LDA calculations in GPAW 26.7.0 locate the strain along [11-20] under uniaxial stress that gives BN (P6_3/mmc) a mean nearest-neighbour distance of 1.4305 Å, within 0.0006 Å. The setup permits calculations at -1.6, -0.8, 0, +0.8 and +1.6 % and at no other settings.

The search begins at 0 %, which gives 1.4367 Å. The current result is too high, and stretching a crystal usually moves its atoms apart. The search therefore tries −0.8 % next and obtains 1.4304 Å. This lies within the tolerance around the target of 1.4305 Å, so the search stops after two runs. Interpolating the results gives about −0.787 % for exactly 1.4305 Å.